**Searching films with (010) faces for a wanted value of ionisation energy**

The target was an ionisation energy of 5.218 eV, with a tolerance of 0.100 eV, and the candidates were 14 films with (010) faces. Each run used r2SCAN+rVV10 in the unnamed plane-wave code and covered a single candidate.

From earlier calculations, the mean nearest-neighbour distance was available for all candidates, as shown here.

\begin{tabular}{lrrr}
\hline
candidate & crystal structure & film & mean nearest-neighbour distance (Å) \\
\hline
NbNiO4(010) & P2/c & 10.9 Å & 1.8761 \\
HgP4(010) & P2\_1/c & 13.0 Å & 2.2572 \\
CoP2(010) & P2\_1/c & 5.5 Å & 2.1605 \\
Mg2ZnO3(010) & Immm & 4.3 Å & 2.0976 \\
Pb3SeS2(010) & Immm & 12.0 Å & 2.7634 \\
Sn3PbO8(010) & Cmmm & 10.4 Å & 2.0340 \\
Sr2FeO3(010) & Immm & 7.6 Å & 2.1197 \\
SiGeN2O(010) & Cm & 4.5 Å & 1.6739 \\
MgZnO2(010) & Pmc2\_1 & 16.8 Å & 1.9370 \\
ScIn2Cu3O6(010) & C2/m & 9.8 Å & 1.8878 \\
NbAlO4(010) & Pbcn & 5.6 Å & 1.7932 \\
FeAsSe(010) & P2\_1/c & 14.5 Å & 2.2982 \\
Mg2ZnHgO4(010) & Amm2 & 15.9 Å & 1.9684 \\
SrW2O6(010) & C2/m & 4.4 Å & 1.8827 \\
\hline
\end{tabular}

The choice was guided by earlier results for films with (010) faces: among them, a larger mean nearest-neighbour distance mostly came with a lower ionisation energy. We began with Sr2FeO3(010) and obtained 2.183 eV. Since the value was below the target, the search moved to a smaller mean nearest-neighbour distance with SiGeN2O(010), at 1.6739 Å, which gave 6.532 eV. A straight line through the last two results put the target at a mean nearest-neighbour distance of about 1.8086 Å. Of the remaining candidates, NbAlO4(010) came nearest, at 1.7932 Å, and gave 7.777 eV. The rule of thumb failed for NbAlO4(010), whose result moved away from the target. Since mean nearest-neighbour distance evidently did not settle the matter alone, we carried on. Being too high, the result led to the choice of Mg2ZnO3(010), a crystal with a larger mean nearest-neighbour distance of 2.0976 Å, which yielded 5.158 eV. The result was within the tolerance of the target, which identified this crystal as the one sought.